### Finding the pressure that gives KHgCl3 (cubic perovskite) the right volume per atom

Calculations with PBE in VASP are used to track down the pressure at which the volume per atom of KHgCl3 (cubic perovskite) comes to 28.654 Å³, allowing a margin of 0.090 Å³. Because runs can only be performed at 0, 0.5, 1 and 2 GPa, the question comes down to choosing among these settings.

The first run, at 0 GPa, gives 30.442 Å³.

It is known that pressure lowers the volume per atom. Since the value found so far is too high, the search shifts accordingly to 1 GPa, where the result is 29.488 Å³.

On a linear estimate, the target lies at about 1.87 GPa. The nearest setting that can be used is 2 GPa, and it gives 28.684 Å³.

This is within the tolerance of the target value, so no further runs are needed.